Which of the crystals of four elements has the wanted effective electron mass

One candidate at a time, LDA calculations in SIESTA 5.4.2 give the effective electron mass of 14 crystals of four elements, until one reaches 0.68 mₑ within 0.03 mₑ. A relaxation with PBE preceded these calculations and fixed the structures.

Known from earlier work, the minimum direct gap of each candidate is shown below.

<table>
<tr><th>candidate</th><th>minimum direct gap (eV)</th></tr>
<tr><td>ScAlInN3 (Imm2)</td><td>1.8</td></tr>
<tr><td>AlGaIn2O6 (Cm)</td><td>1.2</td></tr>
<tr><td>YSc2AlN4 (Cm)</td><td>1.2</td></tr>
<tr><td>MgCd3HgTe5 (Imm2)</td><td>0.4</td></tr>
<tr><td>ScAl2GaN4 (Pm)</td><td>3.3</td></tr>
<tr><td>Li2NbBiO6 (R-3)</td><td>1.4</td></tr>
<tr><td>BaZr2PbO6 (Pmm2)</td><td>3.4</td></tr>
<tr><td>BaZrAl2O6 (P4/mmm)</td><td>2.0</td></tr>
<tr><td>Sc4AlInN6 (C2/m)</td><td>1.0</td></tr>
<tr><td>Bi2Sb2Te5Se (Cm)</td><td>0.4</td></tr>
<tr><td>AlGa3InP5 (R3m)</td><td>1.0</td></tr>
<tr><td>SrTiAl2O6 (P4/mmm)</td><td>0.8</td></tr>
<tr><td>Ca2TiSnO6 (P4/mmm)</td><td>2.4</td></tr>
<tr><td>Al6Sb2As3P (P3m1)</td><td>0.3</td></tr>
</table>

Within crystals of four elements, earlier results link a larger minimum direct gap to a larger effective electron mass in most cases. This points the search to the next candidate. For AlGaIn2O6, calculated first, the result is 0.19 mₑ. The last value is too low. A larger minimum direct gap points to ScAl2GaN4, at 3.3 eV, which gives 0.32 mₑ. The result is below the target. We turn to BaZr2PbO6, whose minimum direct gap is larger at 3.4 eV, and obtain 0.66 mₑ. That settles the search: this crystal is the one wanted.